I looked for a crystal among 11 crystals that contain nitrogen whose density is 3.1 g/cm³, allowing 0.4 g/cm³ either way, using r2SCAN in the unnamed code on one candidate at a time. For each candidate the table gives the known mean atomic mass.

| candidate | structure | mean atomic mass (u) |
|---|---|---|
| BiN3 | Fm-3m | 63 |
| SiC5N8 | Pm | 14 |
| Ge2SiN4 | Pm | 33 |
| Ga3P2N | P3m1 | 48 |
| Ge5CN8 | Pm | 35 |
| NbN | rock salt | 53 |
| Ga3InN4 | Pmm2 | 48 |
| Hf2N | rutile | 124 |
| TaN | wurtzite | 97 |
| B4AsN3 | P-43m | 20 |
| Si3C3N8 | Pm | 17 |

The choice is guided by earlier results for crystals that contain nitrogen, where a higher mean atomic mass has mostly come with a higher density.

1. I start with BiN3, which gives 9.3 g/cm³.
2. The result is too high. Next is SiC5N8, whose mean atomic mass is lower at 14 u, and it gives 3.5 g/cm³.

The result is close enough to 3.1 g/cm³, which makes this the crystal I was after.